Finding a crystal with a specified density of states near the Fermi level among crystals of four elements

The question is which of 8 crystals of four elements has a density of states near the Fermi level of 0.509 states/eV per atom, within 0.010 states/eV per atom. The density of states near the Fermi level is calculated for one candidate at a time with revPBE+D3(BJ) in Quantum ESPRESSO. The structures used were not relaxed with the present method but had been relaxed earlier with PBE+D3(BJ).

The mean atomic mass is already known for every candidate and is listed below.

| candidate | mean atomic mass (u) |
|---|---|
| AuBiPF (P3m1) | 114 |
| Sn2TeSeS2 (P3m1) | 85 |
| InGeSbSe4 (R3m) | 89 |
| InB3SbN3 (Pmm2) | 39 |
| AgSbI2Cl2 (P3m1) | 92 |
| GeBiSbSe4 (R3m) | 103 |
| AuSbI2Cl2 (P3m1) | 107 |
| GaSbTeSe2 (R3m) | 95 |

Previous results on crystals of four elements were used as a guide. For these, a higher mean atomic mass has mostly been accompanied by a higher density of states near the Fermi level.

A first calculation for InB3SbN3 yields 0.185 states/eV per atom. The value is too low. A candidate with a higher mean atomic mass, Sn2TeSeS2 at 85 u, was calculated next and yields 0.237 states/eV per atom. To bring the result up, AuBiPF was tried, having a higher mean atomic mass of 114 u. It gives 0.511 states/eV per atom. The search therefore stops here, since this is the crystal that was sought.